Runs with PW91 in GPAW 26.7.0 are used to find a crystal with a density of 5.874 g/cm³, within 0.200 g/cm³. There are 12 crystals of space group P3m1 that contain nitrogen to choose from, and they are calculated one at a time. The mean atomic mass is known for all candidates. The table lists it.

```
candidate,mean atomic mass (u)
YScAlN3,33.8
ScAlInN3,38.1
Y2AlInN4,47.0
GaAlN2,31.2
HfNbCN,74.4
Sc2AlInN4,36.0
AlGa2N3,34.7
ZrHfCN,73.9
AlBPN,20.7
YAl3Ga2N6,32.8
GaInN2,53.1
ScAlGaN3,30.6
```

Within crystals of space group P3m1 that contain nitrogen, the density is mostly higher where the mean atomic mass is higher. This rule from earlier results directs the search. The first candidate is YScAlN3. Its density comes out as 4.886 g/cm³. This is below the target. The next crystal is ScAlInN3, whose mean atomic mass of 38.1 u is higher. It gives 5.779 g/cm³. This value is close enough to the target. No further crystal is checked.